One at a time, candidates from 12 crystals of the Cu3Au type that contain copper are calculated with PBEsol in VASP 6.6.1 until one shows a volume per atom of 11.39 Å³, within 0.30 Å³. The search can draw on the mean atomic mass of each candidate, already known and given in the table below.

| candidate | mean atomic mass (u) |
|---|---|
| Cu3Ge | 66 |
| InCu3 | 76 |
| Ni3Cu | 60 |
| AlCu3 | 54 |
| CuIr3 | 160 |
| Cu3Rh | 73 |
| FeCu3 | 62 |
| CuRh3 | 93 |
| NiCu3 | 62 |
| In3Cu | 102 |
| Hf3Cu | 150 |
| GaCu3 | 65 |

For crystals of the Cu3Au type that contain copper, previous results indicate that the volume per atom is mostly larger where the mean atomic mass is higher. The search uses this to select candidates.

The first candidate is Ni3Cu, whose volume per atom comes out as 10.59 Å³.

This is too low, so a crystal with a higher mean atomic mass comes next: Cu3Ge, with a mean atomic mass of 66 u. It gives 12.26 Å³.

To bring the value down, a crystal with a lower mean atomic mass is needed. FeCu3, with 62 u, gives 11.50 Å³.

With this result the search is complete after three runs, and this crystal is the one sought.